# Finding the biaxial strain in the (0001) plane at which B5PN4 (R3m) attains a target density

The question here is at which biaxial strain in the (0001) plane the density of B5PN4 (R3m) reaches 3.51 g/cm³, within 0.01 g/cm³. I answered it with PBE calculations in VASP 6.6.1. Only a fixed set of settings could be run, namely -4.5, -3, -1.5 and 0 %.

The first run, at 0 %, gave 3.36 g/cm³. It is known that stretching a crystal usually lowers its density. Because the current value was too low, this pointed to −3 % as the next setting, and the run there gave 3.51 g/cm³. This falls within the tolerance, and the search was complete.